**Mean nearest-neighbour distance of Cs2InAgCl6 (Fm-3m) as a function of pressure**

The aim here is to find the pressure at which Cs2InAgCl6 (Fm-3m) has a mean nearest-neighbour distance of 2.7803 Å, within 0.0020 Å. The mean nearest-neighbour distance was calculated with PBE in VASP 6.6.1. The setting can take only the values 0, 0.5, 1, 1.5 and 2 GPa, and no other values were available for the calculations.

At 0 GPa, the first calculation yields 2.8277 Å. Our value is too high. We know that pressure usually brings the atoms closer together, so the next setting to try is 0.5 GPa, and it yields 2.8144 Å. A straight line through the last two runs reaches the target at about 1.78 GPa. The nearest available setting is 2 GPa, which gives 2.7806 Å. With this, the target of 2.7803 Å is met within the tolerance, and the search is finished after three runs.